To find the share of Ga replaced by Al at which GaAuTe2 (R3m) attains a mean nearest-neighbour distance of 2.6373 Å, within 0.0007 Å, we performed a series of PBEsol calculations with GPAW. Since runs are possible only at 0, 33.3, 66.7 and 100 %, the answer is restricted to these values.

We began at 33.3 %, where the calculation yields 2.6400 Å. This value is too high, and since a single run does not show in which direction to proceed, a second calculation was performed at 100 %, giving 2.6360 Å. A straight line through the last two results reaches the target at about 78 %. The nearest available setting is 66.7 %, which gives 2.6377 Å. The result is thus within the tolerance, and the search concluded after three runs in total.